# Which value of the strain along [0001] under uniaxial stress gives TaMo3As4 (P-6m2) the required mean nearest-neighbour distance

In this exercise we ask at which strain along [0001] under uniaxial stress the mean nearest-neighbour distance of TaMo3As4 (P-6m2) reaches 2.592 Å, within 0.001 Å. We answer it with optB88-vdW calculations in CP2K 2026.2. The available settings are limited to -1, 0, +1 and +2 %.

As a starting point we take +1 %, which gives 2.600 Å. So far the result is too high. Here it helps that stretching a crystal usually moves its atoms apart. Following that, we move to -1 %, which gives 2.589 Å. A straight line through the last two runs reaches the target at about -0.5 %. The nearest available setting is 0 %, and it gives 2.594 Å. Neither -1 % nor 0 % gives a result within the tolerance, although the target of 2.592 Å lies between them and they are neighbouring settings. The nearer one is 0 %, at 2.594 Å. If we join the two results with a straight line, the target is reached at about -0.4 %.